At which biaxial strain in the (100) plane does the density of ZrTi2Pb3O9 (Pmm2) reach 7.88 g/cm³, within 0.02 g/cm³? I answer this with r2SCAN calculations in VASP 6.6.1. In this workflow I am limited to the settings -2, -1, 0, +1 and +2 %.

At 0 %, the first calculation yields 7.78 g/cm³. So far the result has been too low. Stretching a crystal usually lowers its density, which is why I chose -1 % for the next run. The result was 7.87 g/cm³. This result is close enough to the target of 7.88 g/cm³, and I end the search after two runs.